Calculations with CHGNet 0.3.0, carried out in the chgnet package, are used to find the pressure that brings the lattice parameter c of TaRuS4 (P2_1/c) to 5.679 Å, within 0.020 Å. Runs exist for 0, 5, 10 and 15 GPa only.

A first calculation at 5 GPa returns 5.806 Å. So far the result is too high, and pressure usually shortens the lattice parameters. The search therefore moves to 10 GPa, which gives 5.667 Å. With that, the result lies within the tolerance, and the search stops after two runs. Interpolation between the runs places an exact 5.679 Å at roughly 9.57 GPa.